Using GFN1-xTB in tblite, I searched for the biaxial strain in the (010) plane at which TaWMo2Se8 (Pmm2) has a mean nearest-neighbour distance of 2.5468 Å, within 0.0010 Å. Runs were only possible at 0, +1, +2 and +3 %, so the answer is limited to those points.

The first run, at 0 %, gives 2.5429 Å. Given that stretching a crystal usually moves its atoms apart and that the result is too low, +1 % is next. That run returned 2.5498 Å. Neither 0 % nor +1 % gets within tolerance, although 2.5468 Å lies between their results and no setting sits between them. Best of the two is +1 % with 2.5498 Å. Linear interpolation suggests the target corresponds to about +0.6 %.